Sought here is the share of Y replaced by Al at which Y3InN4 (Pmmm) attains a mean nearest-neighbour distance of 2.058 Å, within 0.020 Å, as calculated with r2SCAN in VASP. Runs are restricted to 0, 33.3, 66.7 and 100 %, and no intermediate settings can be computed.

The search begins at 33.3 %, which gives 2.245 Å.

Too high so far. A single run cannot show the direction, so the next run is at 0 %, which gives 2.409 Å.

According to a straight line through the last two runs, about 71 % should meet the target. The run at 66.7 %, the closest setting, gives 2.225 Å.

Still short of the target after a step in the right direction, the search moves on to 100 %, which gives 2.047 Å.

That is close enough to 2.058 Å, so the search stops after four runs.